The question is: what share of Si replaced by Ge brings the electronic permittivity of SiO2 (rutile) to 4.30, to within 0.06? The calculations use PBEsol in VASP 6.6.1. Runs can be done at 0, 25, 50, 75 and 100 %, and at no other setting.

We start at 25 %. The result is 3.66.

The value is below the target. With only one run we cannot tell which way to move, so we try 75 %. The result is 4.12.

The linear estimate from the last two runs is about 95 %. At 100 %, the nearest available setting, the result is 4.40.

No available setting meets the tolerance. The settings 75 % and 100 % are neighbours, and the target of 4.30 falls between their results. Of these, 100 % comes closest, with 4.40. Linear interpolation between them places the target at about 91 %.